The following question is considered: which of 14 crystals that contain tungsten has a density of 5.7 g/cm³, within 0.4 g/cm³? The density is obtained with PBE in CP2K, one candidate after another.

Values of the mean atomic mass, known beforehand for every candidate, are collected in the following table.

```
candidate	structure	mean atomic mass (u)
PdW2B2	Immm	99
WMo2N3	P6_3/mmc	70
TiWSiC	R3m	68
WMoO6	Pmma	47
ZrHfW2P4	Pmm2	95
HfWSi2Ge2	C2	94
HfWC2	Pmm2	97
CdW6SiSe6	P-6	123
Nb3WSi4	Pm	72
TiWSi2Ge2	C2	72
TiWC	P3m1	81
NbWS4	Cmmm	67
TaW2Mo	P2/m	161
TaW4C5	P-6m2	98
```

The selection makes use of the observation, from earlier results for crystals that contain tungsten, that a higher mean atomic mass is mostly accompanied by a higher density.

The first candidate is TaW4C5, for which a density of 15.3 g/cm³ is obtained. A crystal with a lower mean atomic mass is needed because the last value is too high. The choice falls on WMoO6 (mean atomic mass 47 u), which gives 5.4 g/cm³. With this, the crystal that was sought has been found.